The search covers 9 crystals of space group P4/mmm that contain selenium, with the aim of finding a maximum zone-centre phonon frequency without LO shift of 74.4 cm⁻¹ (tolerance 7.0 cm⁻¹). Candidates were calculated one after another with r2SCAN in VASP.

The table below lists the volume per atom of each candidate as known from earlier calculations.

| candidate | volume per atom (Å³) |
|---|---|
| CdSnSe2 | 24.9 |
| Ge2TeSe | 24.5 |
| CdGeSe2 | 22.6 |
| TiPbSeO2 | 16.5 |
| Ba2SeS | 35.4 |
| Mg2SeS | 19.0 |
| Pb2TeSe | 32.1 |
| Sn2TeSe | 29.9 |
| CdPbSe2 | 26.3 |

Within crystals of space group P4/mmm that contain selenium, earlier results link a larger volume per atom to a lower maximum zone-centre phonon frequency without LO shift in most cases. The candidates were chosen on this basis.

The first candidate is CdSnSe2, with a maximum zone-centre phonon frequency without LO shift of 123.0 cm⁻¹. This is above the target, so a crystal with a larger volume per atom was chosen next: Sn2TeSe, whose volume per atom is 29.9 Å³. It gives 71.3 cm⁻¹. The result matches the target of 74.4 cm⁻¹ within the tolerance, so this is the crystal sought.